Finding the uniaxial strain along z that gives GaP (zinc blende) a chosen minimum direct gap

We searched for the uniaxial strain along z that gave GaP (zinc blende) a minimum direct gap of 2.25 eV, within 0.02 eV. The calculations used r2SCAN in the unnamed code. Runs were possible only at 0, +0.5, +1, +1.5, +2, +2.5 and +3 %.

At +3 %, the first run gave 2.03 eV. The first run sat at the edge of the available settings, and its value came out too low. That left one side to search. +2.5 % came next and gave 2.09 eV. A linear estimate put the target at about +1.17 %. The next run used +1 %, the nearest setting. Result: 2.25 eV. The target was 2.25 eV, and this result fell within the tolerance. The search ended.